**Search among crystals that contain oxygen for a crystal with a given mean nearest-neighbour distance**

We search 11 crystals that contain oxygen for a mean nearest-neighbour distance of 2.087 Å, within 0.030 Å, with one SevenNet-0 calculation in SevenNet 0.13.0 per candidate.

For all candidates, the mean atomic mass is known beforehand and listed below.

\begin{tabular}{lr}
\hline
candidate & mean atomic mass (u) \\
\hline
LiGaO2 (P3m1) & 27 \\
TaO2F (P4\_2/mmc) & 58 \\
AlRuBi2O6 (P4/mmm) & 64 \\
KBa4P3O (I4/mcm) & 77 \\
ZrSn3O6 (P4/mmm) & 54 \\
Li4Ag4SO3 (Imm2) & 45 \\
Sr6SiGeO2 (Pmma) & 66 \\
ZrNbPb2O6 (R3m) & 69 \\
LaScAl2O6 (R32) & 33 \\
LiLaSn2O6 (I-42m) & 48 \\
K3TaNb2O9 (Cmmm) & 42 \\
\hline
\end{tabular}

Earlier results for crystals that contain oxygen show that those with a higher mean atomic mass mostly have a larger mean nearest-neighbour distance, which guides the choice. We start with LiLaSn2O6, whose mean nearest-neighbour distance comes out as 2.151 Å. A lower mean atomic mass should lower the result, so Li4Ag4SO3 (45 u) is calculated next, giving 2.070 Å. This result is within tolerance of the target, so this is the crystal sought.